Volume per atom of LiAlO2 (P4_12_12) as a function of biaxial strain in the (001) plane

The aim here is to find the biaxial strain in the (001) plane at which LiAlO2 (P4_12_12) has a volume per atom of 10.246 Å³, give or take 0.020 Å³. Each run uses PET-MAD-S 1.6+D3(BJ) in UPET. The available settings are limited to -1.6, -0.8, 0, +0.8 and +1.6 %.

The first run, at −1.6 %, gives 10.048 Å³. So far the result is too low, and stretching a crystal usually gives it more volume. That points to −0.8 %, and the run there gives 10.142 Å³.

A linear estimate from the last two runs points to about +0.09 %. The closest setting we can use is 0 %, and it gives 10.239 Å³. That falls within tolerance, which finishes the search in three runs.